At which strain along [010] under uniaxial stress does the maximum atomic spin moment of VSnSe4 (P2/m) reach 1.024 μB, within 0.004 μB? This is answered with PBE+rVV10L calculations in VASP. Structural relaxation was done first, with rVV10, and the calculations here were run on the resulting structures. Possible runs are restricted to the settings -4.5, -3, -1.5 and 0 %.

The first run, at 0 %, gives 1.074 μB.

Next run: -3 %, which gives 1.024 μB. It was chosen because the first run used a setting at one end of the range and gave too high a value, so all remaining candidates lie on one side. The run at -3 % gives 1.024 μB, close enough to 1.024 μB. The search is finished after two runs.